For AlSb (zinc blende), the task is to find the share of Sb replaced by P at which the Young's modulus comes to 109 GPa, give or take 3 GPa. The runs were done with PBEsol in VASP. Keep in mind that we can only run the calculations at 0, 25, 50, 75 and 100 %, so the answer has to be one of those settings.

The first run, at 50 %, gives 91 GPa.

That is too low, and one run alone does not tell which way to go, so the second run is at 25 %. It gives 81 GPa.

A straight line through the last two runs reaches the target at about 95 %. The nearest setting available is 100 %, which gives 117 GPa.

From the last two runs, a linear estimate gives about 83 %. Taking the nearest available setting, 75 %, the result is 102 GPa.

Between 75 % and 100 % there is no setting left to try, and neither result is within the tolerance of the target. The target, 109 GPa, lies between them. The nearest result is that of 75 %, 102 GPa, and a linear interpolation puts the crossing at about 87 %.